We have 15 crystals of space group I-42m and want one whose density is 6.264 g/cm³, give or take 0.200 g/cm³. The density is calculated with PBE in GPAW, one candidate at a time.

The mean atomic mass is already known for every candidate and is listed below.

| candidate | mean atomic mass (u) |
|---|---|
| K2TiHgTe4 | 104.6 |
| MnAu4O4 | 100.8 |
| CdAu2GeSe4 | 111.9 |
| ZnGa2S4 | 47.6 |
| Cu2HgSiTe4 | 108.3 |
| Cu3AsSe4 | 72.7 |
| MnGa2Se4 | 72.9 |
| GaInCu2Se4 | 78.4 |
| NiSi3P4 | 33.4 |
| Li3SbTe4 | 81.6 |
| Mg4SnPbP4 | 54.7 |
| CaRu2PbO6 | 54.5 |
| Cs3NbO8 | 51.6 |
| Cu2HgSnSe4 | 95.3 |
| SrCaRu2O6 | 42.6 |

Among crystals of space group I-42m, a higher mean atomic mass has mostly gone with a higher density in earlier results, so that is our guide here.

Starting with MnAu4O4, we get a density of 10.231 g/cm³. Too high. Going to a lower mean atomic mass, we tried SrCaRu2O6 (42.6 u) and got 5.875 g/cm³. Drawing a straight line through the two latest results, the target should sit at a mean atomic mass of roughly 47.8 u. Among those left, ZnGa2S4 is nearest at 47.6 u. Its result is 3.653 g/cm³. The rule of thumb did not hold for ZnGa2S4, whose result is further from the target. Other factors besides the mean atomic mass play a part, so we keep going. Since we fell short, the next candidate is GaInCu2Se4, whose mean atomic mass is higher at 78.4 u. It comes out at 5.410 g/cm³. A linear estimate from the last two results points to a mean atomic mass near 93.4 u. The nearest remaining candidate is Cu2HgSnSe4 (95.3 u), which gives 6.170 g/cm³. With 6.170 g/cm³, Cu2HgSnSe4 meets the target, and the search ends after five runs.